Target: a density of 5.78 g/cm³ for TiSiGe (C2/c), within 0.02 g/cm³. Parameter: biaxial strain in the (001) plane. Method: PBEsol in VASP 6.6.1. Runs are limited to -1.6, -0.8, 0, +0.8 and +1.6 %.

Run 1 at 0 % gives 5.62 g/cm³. Stretching a crystal usually lowers its density, and the value so far is too low. The next run accordingly uses -1.6 % and yields 5.77 g/cm³. The result is within the tolerance, so no further runs are needed. Total: two runs.